**Biaxial strain in the (001) plane needed to reach a target mean nearest-neighbour distance in Zn3P2 (Ia-3)**

The task is to find the biaxial strain in the (001) plane at which Zn3P2 (Ia-3) has a mean nearest-neighbour distance of 2.3868 Å, to within 0.0009 Å. The calculations use PBE in VASP. The data set covers the settings 0, +1, +2 and +3 % and no others.

The first run, at 0 %, gives 2.3798 Å. The value so far is too low. Since stretching a crystal usually moves its atoms apart, the next setting to try is +2 %, which gives 2.3895 Å. A straight line through the last two runs reaches the target at about +1.4 %. The nearest available setting is +1 %, which gives 2.3850 Å. Here the target falls in a gap. The results for the neighbouring settings +1 % and +2 % lie on either side of 2.3868 Å, and neither is within the tolerance. The nearest is +1 %, which gives 2.3850 Å. A linear estimate between the two places the target at roughly +1.4 %.